The question is which of 11 point defects in crystals that contain zinc has a maximum gap near the Fermi level of 0.72 eV, within 0.09 eV. I calculated the maximum gap near the Fermi level with r2SCAN in VASP 6.6.1, one candidate at a time. Here is the distance to the site's neighbours for each candidate, taken from earlier calculations:

\begin{tabular}{lrrr}
\hline
candidate & crystal structure & defect & mean distance to neighbours (Å) \\
\hline
Cs2MgZnF6 & Fm-3m & Li-doped, cell of 40 atoms & 2.2570 \\
Mg3ZnGe2O8 & R-3m & Sb-doped, cell of 28 atoms & 1.9915 \\
ZnSe & wurtzite & Pt-doped, cell of 36 atoms & 2.5027 \\
Mg3ZnSi4N8 & P1 & 12.5\% O & 1.7201 \\
Zn2BeHg3S6 & Cm & 8.33\% I & 2.9084 \\
ZnCdTe2 & R3m & 14.3\% Al & 2.6524 \\
Zn3HgSe2S2 & Pmm2 & Te-doped, cell of 32 atoms & 2.6012 \\
ZnGeAs2 & I-42d & 25\% Cu & 2.3581 \\
ZnGeP2 & I-42d & 25\% Au & 2.3958 \\
Zn6WTeN8 & Pm & 12.5\% C & 2.0270 \\
ZnCdSiGeO6 & R3 & Cu-doped, cell of 40 atoms & 2.2112 \\
\hline
\end{tabular}

Looking at earlier results for point defects in crystals that contain zinc, those with a larger distance to the site's neighbours tend to have a smaller maximum gap near the Fermi level. I used that to pick candidates.

1. The first candidate is Zn6WTeN8 with 12.5% C, and its maximum gap near the Fermi level comes out at 1.44 eV.
2. Too high. Moving to a larger distance to the site's neighbours, the next candidate is Li-doped Cs2MgZnF6 (2.2570 Å), which gives 6.59 eV.
3. Li-doped Cs2MgZnF6 went in the opposite direction to what the distance to the site's neighbours suggested, so the distance to the site's neighbours is only a rough guide. Since the result is above the target, I picked a crystal with a larger distance to the site's neighbours, Zn2BeHg3S6 with 8.33% I with 2.9084 Å, and got 0.78 eV.

This crystal fits 0.72 eV, which means the search is over after three runs.